Pressure as a means of setting the change in volume per atom of MgZnNi (Imma)

This study seeks the pressure that brings the change in volume per atom of MgZnNi (Imma) to -2.9 %, within 0.3 %, by means of PET-OMat-S calculations with UPET 0.3.1. The available runs are restricted to settings of 3, 6, 9 and 12 GPa.

The first run, at 12 GPa, gives -9.8 %. A result that is too low at the outermost setting leaves only one direction open. The subsequent run therefore used 9 GPa, for which the value was -7.8 %.

A linear estimate based on the last two runs places the target near 1.7 GPa. The closest available setting is 3 GPa, which yields -3.0 %. The value thus meets the target of -2.9 % within the stated tolerance, and the search ends here after three runs.